# Crystals that contain oxygen: identification of a crystal with a target band gap

The task is to find which of 10 crystals that contain oxygen has a band gap of 2.91 eV, within 0.20 eV. The band gap is calculated for one candidate at a time with LDA in CP2K.

Values of mean nearest-neighbour distance for each candidate, from earlier calculations, are listed below.

```
candidate,mean nearest-neighbour distance (Å)
TiZnO3 (Imma),1.91
TiSnO3 (P4mm),1.94
CaZn2O3 (P3m1),1.98
BiSbAs2O8 (Pm),1.77
CO2 (C2),1.38
TiGe2O6 (C222),1.72
Na3InCo2O6 (C2/m),2.02
Al2CO (P-6m2),1.97
ZrSiO4 (F-43m),1.67
ZnSeO4 (I4_1/a),1.72
```

Earlier results for crystals that contain oxygen show that those with a larger mean nearest-neighbour distance mostly have a smaller band gap. This guides the choice of candidates.

First run: Al2CO, with a band gap of 2.04 eV.

Since the value is below the target, TiSnO3 is chosen next for its smaller mean nearest-neighbour distance of 1.94 Å. It yields 0.82 eV.

For TiSnO3, the value shifted in the wrong direction. The mean nearest-neighbour distance therefore does not determine the result alone, and further candidates are needed. Since the value is below the target, BiSbAs2O8 is chosen next for its smaller mean nearest-neighbour distance of 1.77 Å. It yields 3.02 eV.

This is the required crystal. The search is complete after three runs.